# The mean nearest-neighbour distance of GaP (zinc blende) as a function of biaxial strain in the (111) plane: locating the target

The question for GaP (zinc blende) is at which biaxial strain in the (111) plane its mean nearest-neighbour distance reaches 2.3717 Å, within 0.0020 Å. We are answering it with MACE-MPA-0 calculations in MACE. The available settings are -3, -2, -1 and 0 %, and nothing in between can be run.

First up is the run at 0 %, which gives 2.3848 Å. Our current value is too high, and stretching a crystal usually moves its atoms apart. That tells us which side to search, so the next setting was -1 %, giving 2.3713 Å. This is close enough to the target of 2.3717 Å, and we stop after two runs. An interpolation between the runs puts the setting for exactly 2.3717 Å at about -0.97 %.